The density of MoN (P6_3/mmc) as a function of biaxial strain in the (0001) plane

For MoN (P6_3/mmc), we seek the biaxial strain in the (0001) plane at which the density comes to 8.680 g/cm³ within 0.040 g/cm³, using PET-OMat-S calculations in UPET. Calculations are available only at -3, -1.5, 0, +1.5 and +3 %, so the answer must be chosen from these settings.

A first calculation at 0 % yields 9.047 g/cm³. Because stretching a crystal usually lowers its density, a value that is too high calls for a move to +3 %. That setting gives 8.675 g/cm³. The result is within the tolerance, which ends the search after two runs.